# Minimum direct gap of W2TeSe3 (P3m1) as a function of biaxial strain in the (0001) plane

For W2TeSe3 (P3m1), which biaxial strain in the (0001) plane gives a minimum direct gap of 1.67 eV? Within 0.05 eV is close enough. Calculations with evGW0@r2SCAN in VASP 6.6.1 will tell. The structures were relaxed beforehand with r2SCAN+rVV10. Runs are only possible at -3, -1.5, 0, +1.5 and +3 %.

To begin, we take 0 %. This yields 1.59 eV. The result lies below the target, and one run gives no direction. So we also run at +1.5 %, which gives 1.37 eV. Wrong direction. The next run is at -1.5 %, on the other side, and gives 1.82 eV. We stop here with no setting found. Between the neighbours -1.5 % and 0 %, the results straddle 1.67 eV. Neither is within the tolerance. 0 % is nearest, giving 1.59 eV. A straight line through both results hits the target at around -0.5 %.